We have 12 crystals that contain selenium and want the one whose effective electron mass is 0.306 mₑ, give or take 0.010 mₑ. Using HSE06 in VASP, we compute the effective electron mass candidate by candidate.

The table lists the band gap of each candidate, as known from earlier calculations.

| candidate | band gap (eV) |
|---|---|
| Mg2SeS (P-4m2) | 3.8 |
| Al4SeC2S (I-4) | 2.3 |
| ZnIn2Se3S (Cm) | 1.9 |
| HgPbSeS (P3m1) | 1.2 |
| NaInSe2 (I-42d) | 2.4 |
| Li3NbTe3Se (R3m) | 2.3 |
| AlAg2BSe4 (I-4) | 2.4 |
| AlCdCuHgSe4 (I-4) | 1.2 |
| Ag2SnTe2Se (Cmc2_1) | 0.6 |
| Sr2Cu2SeSF2 (P4mm) | 2.6 |
| MnBe3Se4 (P-43m) | 2.7 |
| Zn2AlAgSe4 (I-42m) | 2.2 |

Earlier results for crystals that contain selenium show that those with a larger band gap mostly have a larger effective electron mass. We use this to guide the choice.

We begin with Zn2AlAgSe4, which gives 0.147 mₑ. That is too low, so next we take a crystal with a larger band gap: Sr2Cu2SeSF2, whose band gap is 2.6 eV. It gives 0.308 mₑ. That is within the tolerance, so the search is over.